For W2MoSi6 (C222), the strain along [100] under uniaxial stress giving a density of 8.774 g/cm³ (within 0.010 g/cm³) is determined by a series of PBEsol runs in VASP. No settings other than 0, +1.5, +3 and +4.5 % were considered in the runs.

At +4.5 %, the first run yields 8.526 g/cm³. The result is too low, and stretching a crystal usually lowers its density. The next setting is therefore +1.5 %, for which 8.690 g/cm³ is obtained.

From the last two runs, a straight line suggests about 0.0 %. The closest setting available is 0 %, which yields 8.771 g/cm³. The target is thus met within the tolerance after three runs.